### Finding a target mean nearest-neighbour distance among crystals of space group P3m1

Among 12 crystals of space group P3m1, one with a mean nearest-neighbour distance of 2.5202 Å, within 0.0300 Å, is sought. Calculations use PBE in VASP 6.6.1, for one candidate at a time.

For all candidates, the mean atomic mass is known in advance. It is given below.

| candidate | mean atomic mass (u) |
|---|---|
| HfMoC | 95 |
| VSnPbC | 97 |
| Ba3As4P2I4 | 99 |
| SrLiLaTi3O9 | 35 |
| GaInP2 | 62 |
| ZrTa3Nb4N8 | 70 |
| TaWMo | 154 |
| Al3CoNiRu | 50 |
| GaBBi2 | 125 |
| Zn8TeSe3S4 | 63 |
| SrGeCO | 47 |
| Si4SnC5 | 29 |

Earlier results for crystals of space group P3m1 show that those with a higher mean atomic mass mostly have a larger mean nearest-neighbour distance. This guides the choice of candidate.

1. The search begins with ZrTa3Nb4N8, which gives a mean nearest-neighbour distance of 2.2117 Å.
2. This is too low. So a crystal with a higher mean atomic mass is next: GaBBi2, with a mean atomic mass of 125 u. It gives 2.5087 Å.

The crystal matches the target within the tolerance. The search ends.